The question considered here is which biaxial strain in the (0001) plane brings the Fermi velocity of Cu2BiSb (P-6m2) to 8.23 ×10⁵ m/s, to within 0.04 ×10⁵ m/s. It is answered by calculations in Quantum ESPRESSO with PBE. Runs were possible at -3, -2, -1 and 0 % only, and the discussion below is confined to these settings.

Beginning at 0 %, the first run returns 7.79 ×10⁵ m/s. The value obtained at the extreme setting used first is too low. This leaves only the settings on one side to be examined, beginning with -2 %, for which the calculation gives 8.10 ×10⁵ m/s.

Drawing a straight line through the two most recent results, the target would be met at approximately -2.8 %. The calculation is therefore made at -3 %, the nearest available setting, and gives 8.32 ×10⁵ m/s. The results for the adjacent settings -3 % and -2 % bracket the target of 8.23 ×10⁵ m/s, and no setting lies between them. Since neither result is within the tolerance, the search concludes without success. The best available setting is -3 %, which gives 8.32 ×10⁵ m/s, while linear interpolation places the target at about -2.6 %.